### Strain along [1-100] under uniaxial stress as a control parameter for the transverse strain of ZrTiVN3 (P3m1)

This protocol describes a search for the strain along [1-100] under uniaxial stress at which the transverse strain of ZrTiVN3 (P3m1) equals -0.440 % within 0.040 %. All runs use r2SCAN in VASP. For this question, only the settings -1.6, -0.8, +0.8 and +1.6 % are open to us in the runs.

We begin with -0.8 %, which yields 0.210 %. Known from physics: a crystal that is stretched in one direction usually shrinks across it. With the current value too high, the search moves to +0.8 % and obtains -0.211 %.

The last two runs, joined by a straight line, point to roughly +1.67 %. At +1.6 %, the nearest setting available, the result is -0.418 %. The result is within the tolerance, which completes the search. In total we made three runs.